Aim: find the strain along [010] under uniaxial stress at which SnS (Cmcm) has a median optical transition energy of 3.780 eV, within 0.009 eV. Method: TASK, run in VASP. Geometries come from an earlier relaxation with r2SCAN+rVV10. The choice is restricted to -1.6, -0.8, 0, +0.8 and +1.6 %.

Starting at 0 %, the value comes out at 3.717 eV. The value is below the target. With only one run the direction is unclear, so −0.8 % is tried next, giving 3.682 eV. The last two runs, joined by a straight line, point to about +1.44 %. The run is made at +1.6 %, the nearest setting, and gives 3.800 eV. The target lies between the results at 0 % and +1.6 %, so the next run is at +0.8 %. It gives 3.754 eV. No setting meets the tolerance. The target of 3.780 eV lies between the results for +0.8 % and +1.6 %, which are neighbouring settings, but neither is close enough. The nearer is +1.6 %, at 3.800 eV. A straight line between the two results reaches 3.780 eV at about +1.25 %.